**A step-by-step search among crystals that contain tantalum for a target effective hole mass**

We have 9 crystals that contain tantalum. We want one with an effective hole mass of 0.690 mₑ, give or take 0.040 mₑ. Each candidate is calculated separately with PBEsol in ABINIT.

Before we start, let us look at what is known. Earlier calculations provide the band gap of each candidate. The table lists them.

```
candidate            band gap (eV)
Ta3NbRu4Sb4 (P-43m)            0.5
TaPb2PO6 (Amm2)                1.2
YTaO4 (P-4m2)                  2.4
LiTaO3 (R-3)                   4.4
TaAlC2 (P6_3mc)                0.6
BaLi2Ta2O7 (I4/mmm)            2.2
YTaS4 (P2/c)                   0.9
TaNbAg2O6 (R3)                 1.6
LiTa2AgO6 (R32)                2.0
```

Earlier results for crystals that contain tantalum show a trend. Those with a larger band gap mostly have a larger effective hole mass. We use this to guide our choice.

We start with LiTaO3. The calculation gives 1.718 mₑ. This result is too high. So we pick a crystal with a smaller band gap. We choose BaLi2Ta2O7, whose band gap is 2.2 eV. It gives 1.410 mₑ. The target is lower than this. We move to a crystal with a smaller band gap. That is TaAlC2, at 0.6 eV. The result is 0.708 mₑ. This crystal fits. The search is over.